I sought the pressure at which the mean nearest-neighbour distance of LiH (rock salt) comes to 1.9530 Å with a tolerance of 0.0100 Å, running r2SCAN+D3(BJ) calculations in GPAW at several settings. Calculations are available only at the following settings: 0, 5, 10 and 20 GPa.

I started the search at 5 GPa, where the value comes out as 1.9099 Å.

The search has so far produced a value that is too low. As pressure usually brings the atoms closer together, the setting to try next is 0 GPa. Its result is 1.9833 Å. I have to conclude that none of the available settings is within the tolerance. The results for the neighbours 0 GPa and 5 GPa bracket the target of 1.9530 Å. Of these, 0 GPa comes closest, giving 1.9833 Å. A straight line through the two results would meet the target at roughly 2.1 GPa.